Selection of a crystal by longitudinal speed of sound from crystals that contain nickel

This search looked for a longitudinal speed of sound of 5.3 km/s, within 0.1 km/s, among 14 crystals that contain nickel. The longitudinal speed of sound was computed candidate by candidate with r2SCAN in VASP. The table below gives the known mean atomic mass of every candidate.

| candidate | structure | mean atomic mass (u) |
|---|---|---|
| YNiSb | half-Heusler | 90 |
| AlNi | CsCl type | 43 |
| NiIr3Si8 | Pm-3m | 72 |
| NiPd | P4/mmm | 83 |
| Al3Ni5 | Cmmm | 47 |
| NiS | P4_2/mmc | 45 |
| HfNiSi | half-Heusler | 88 |
| NbAl5Ni2 | I4/mmm | 43 |
| NiCu3 | Cu3Au type | 62 |
| Ni4W | I4/m | 84 |
| NiIrSi4 | P4/mmm | 61 |
| CoNi | P4/mmm | 59 |
| InNiSb | half-Heusler | 98 |
| HfNiSn | half-Heusler | 119 |

The search drew on earlier results for crystals that contain nickel, in which a higher mean atomic mass mostly coincided with a lower longitudinal speed of sound.

1. Candidate 1, HfNiSn, gave a longitudinal speed of sound of 4.9 km/s.
2. Below target, so the search moved to a lower mean atomic mass: InNiSb (98 u) gave 4.2 km/s.
3. The result for InNiSb moved away from the target, against the rule of thumb, so the mean atomic mass was not all that counted. The search continued. Since the value fell short of the target, NiIr3Si8 was chosen for its lower mean atomic mass of 72 u. Its result was 5.6 km/s.
4. A straight line through the last two results put the target at a mean atomic mass of about 78 u. Of the remaining candidates, NiPd came nearest (83 u) and gave 5.3 km/s.

With this result inside the tolerance, the crystal was identified and no further candidates were examined. The search used four runs.